We look for the number of layers that brings the band gap of Ge2SeS (Pmc2_1) to 0.917 eV within 0.030 eV, calculating with rev-vdW-DF2 in VASP. Calculations are available only at the following settings: 1, 2, 3 and 4 layers.

Starting at 1 layer, the result is 1.297 eV.

The value obtained at the extreme setting used first is too high. This leaves only the settings on one side to be examined, beginning with 3 layers, for which the calculation gives 0.928 eV.

The deviation from the target is now within the tolerance. The search therefore ends after two runs.